The task is to identify which of 12 crystals that contain lead has a volume per atom of 28.1 Å³, within 0.6 Å³. The volume per atom is calculated with LDA in VASP 6.6.1, one candidate at a time. The following table gives the known mean atomic mass for every candidate.

```
candidate,mean atomic mass (u)
Mg2Pb3SeS4 (Imm2),87.7
Na3Pb2 (C2/m),96.7
FeCoPb2O6 (Fm-3m),62.5
ScNbPb2O6 (P4/mmm),64.8
Sn2Pb3TeSe4 (I4mm),130.3
SiSnPbC (Cm),91.5
GePb2C (P3m1),124.8
TaPb2BiO6 (I4/m),90.0
ZrTiPb2O6 (Pmm2),64.9
TaPbO3 (cubic perovskite),87.2
SnPbSeS (P4/mmm),109.2
ScNbPb2O6 (Amm2),64.8
```

Among crystals that contain lead, a higher mean atomic mass has in earlier results mostly gone with a larger volume per atom, and the selection is guided accordingly.

Starting with SnPbSeS, one obtains a volume per atom of 25.4 Å³. As the result falls short of the target, the next candidate should have a higher mean atomic mass. GePb2C, at 124.8 u, is chosen and yields 24.4 Å³. With GePb2C, the result moves in the opposite direction to that suggested by the rule of thumb. The mean atomic mass is clearly not all that counts, and the search continues with the remaining candidates. As the result falls short of the target, the next candidate should have a higher mean atomic mass. Sn2Pb3TeSe4, at 130.3 u, is chosen and yields 28.0 Å³. This result matches the target within the tolerance, so the crystal is the one being looked for. The search required three runs.